The question here is at which biaxial strain in the (001) plane the minimum direct gap of HfGe2SnO8 (Cmm2) reaches 1.206 eV, within 0.010 eV, and we answer it with PBEsol calculations in CP2K 2026.2. Keep in mind, though, that runs are possible at 0, +0.75, +1.5 and +2.25 % and nowhere in between.

Beginning at 0 %, the result is 1.403 eV.
The first run lay at the limit of the available settings, and its value is too high. Of the settings left, +0.75 % is taken next. The result is 1.335 eV.
The linear estimate from the last two runs is about +2.17 %. We take +2.25 %, as close as we can get, which gives 1.212 eV.
So we have hit the target of 1.206 eV within the tolerance, and it took three runs in total.